The mean nearest-neighbour distance of Al2Pt (antifluorite) depends on the biaxial strain in the (001) plane. Using PBE in VASP, we search for the setting that brings it to 2.581 Å, within 0.001 Å. The setup permits calculations at -2, -1, 0, +1 and +2 %, and no other values can be chosen.

Starting at 0 %, the value comes out as 2.574 Å. It is known that stretching a crystal usually moves its atoms apart. With the present value too low, the search therefore continues with +2 %, and the result is 2.589 Å. A linear estimate from the last two runs places the target near +0.9 %. We therefore run at +1 %, the closest setting available, and obtain 2.581 Å. With this value the target of 2.581 Å is met within the tolerance, and the search is finished.